This workflow looks for the pressure that brings the volume per atom of Pd3Se2 (R32) to 18.09 Å³, with a tolerance of 0.10 Å³. The calculations use MACE-MPA-0 in MACE. Calculations are possible at 0, 2.5, 5, 7.5 and 10 GPa. Settings in between these values are not covered.

At 0 GPa, the first calculation gives 19.44 Å³.

A result that is too high can be corrected with a known relation, namely that pressure lowers the volume per atom. Following it, the search continues at 5 GPa, which gives 18.13 Å³.

This value matches 18.09 Å³ within the tolerance, which ends the search.